This section looks for the share of Al replaced by In that gives AlN (rock salt) a volume per atom of 8.949 Å³, within 0.300 Å³. All runs use r2SCAN+D3(BJ) in VASP 6.6.1. Calculations are available only at 0, 25, 50, 75 and 100 %.

A first calculation at 0 % yields 8.114 Å³. A value that is too low came from the first run. That run used a setting at the end of the range. The remaining candidates all lie on one side. 50 % comes next. The result is 10.640 Å³. A linear estimate gives about 17 %. The run is made at 25 %, as close as the settings allow. The result is 9.493 Å³. No setting meets the tolerance. The target of 8.949 Å³ falls between the results for 0 % and 25 %. These two settings are neighbours. 25 % comes closest, at 9.493 Å³. Linear interpolation puts the target at about 15 %.

All runs are collected in the following table. They appear in the order in which they were carried out.

| share replaced (%) | volume per atom (Å³) |
|---|---|
| 0 | 8.114 |
| 50 | 10.640 |
| 25 | 9.493 |